We wish to determine the strain along [0001] under uniaxial stress that brings the density of NbN (NiAs type) to 8.79 g/cm³, to within 0.01 g/cm³. The calculations are made in GPAW with LDA. Only the settings -1, 0, +1 and +2 % are available for the calculations.

To begin with, we try 0 %, and the result is 8.74 g/cm³. The current value is too low. From physics we expect the following: stretching a crystal usually lowers its density. Following this, we continue with -1 % and obtain 8.79 g/cm³. The result meets the target of 8.79 g/cm³ within the tolerance, and no further runs are needed.